**Finding the strain along [100] under uniaxial stress at which W2TeS3 (Pmc2_1) reaches a given volume per atom**

At which strain along [100] under uniaxial stress does the volume per atom of W2TeS3 (Pmc2_1) come to 19.017 Å³, to within 0.020 Å³? We answer this question with PBE+D3(BJ) calculations in GPAW. Runs may be carried out at -3.6, -2.4, -1.2 and 0 %, and at no other settings.

We begin at 0 %, which yields 19.175 Å³.

We know from physics that stretching a crystal usually gives it more volume. With the present value too high, the appropriate next setting is -2.4 %, and the calculation there gives 18.858 Å³.

A linear estimate from the last two results places the target near -1.2 %. We therefore run at -1.2 %, the nearest setting available, and obtain 19.019 Å³.

This agrees with the target within the tolerance, and the search concludes.